For HfTiW2Si4 (Pm), the biaxial strain in the (001) plane is sought at which the density comes to 9.919 g/cm³ (within 0.010 g/cm³). Calculations with PBEsol in VASP 6.6.1 were used for this. Runs can only be performed at the following settings: -1, -0.5, 0, +0.5 and +1 %.

The first run, at 0 %, gives 9.863 g/cm³.

The value so far is too low. Since stretching a crystal usually lowers its density, the next run uses -0.5 %, which gives 9.914 g/cm³. With this, the tolerance is satisfied and the search was stopped.